Matching a required work function within a set of films that contain gallium

Among 11 films that contain gallium, one with a work function of 3.938 eV (within 0.030 eV) is sought. Candidates are calculated one after the other with PBE in GPAW 26.7.0. Earlier calculations provide mean nearest-neighbour distance for all candidates, as summarised below.

```
candidate         crystal structure                    film  mean nearest-neighbour distance (Å)
Al3Ga(100)                   P2_1/m                  19.9 Å                               2.8324
LiHfGa(11-20)                 P-6m2                   4.4 Å                               2.9146
TaNbGa6(010)                   C2/m                   7.7 Å                               2.6484
ScGa(110)                 CsCl type                  14.2 Å                               2.9031
GaSe(11-20)               NiAs type                   9.6 Å                               2.6927
Hf2Ga(101)                   I4/mcm                  10.4 Å                               2.7766
ScTaGa2Si2(100)                  C2                   4.5 Å                               2.6231
Li3GaIn(11-20)                    –  9 Å, In at the surface                               2.7332
LiYGa(11-20)                      –  8 Å, Li at the surface                               2.7274
CaAl2GaAs(11-20)               P3m1                   6.3 Å                               2.6827
TiGa6W(010)                    C2/m                   3.8 Å                               2.5940
```

Among films that contain gallium, work function mostly falls as mean nearest-neighbour distance rises according to earlier results. This trend was used to pick the next candidate.

1. Starting with TaNbGa6(010), a value of 4.258 eV is found.
2. To bring the result down, LiYGa(11-20) was tried, having a larger mean nearest-neighbour distance of 2.7274 Å. It gives 3.444 eV.
3. From a straight line through the two most recent results, a mean nearest-neighbour distance of about 2.6795 Å is expected to meet the target. CaAl2GaAs(11-20), with 2.6827 Å, is nearest among those left and yields 3.958 eV.

The result lies within tolerance, so this is the crystal being searched for.